The aim is to find the pressure that gives MoTe2 (P6_3/mmc) a lattice parameter c of 13.76 Å, to within 0.02 Å. We run calculations with rev-vdW-DF2 in VASP 6.6.1 to find it. The runs are limited to 0, 0.5, 1 and 1.5 GPa.

We start at 1 GPa. The result is 13.85 Å.

It is known that pressure usually shortens the lattice parameters. The current value is too high, so the next setting was 1.5 GPa. This run gave 13.76 Å.

That is close enough to the target of 13.76 Å. The search stops here.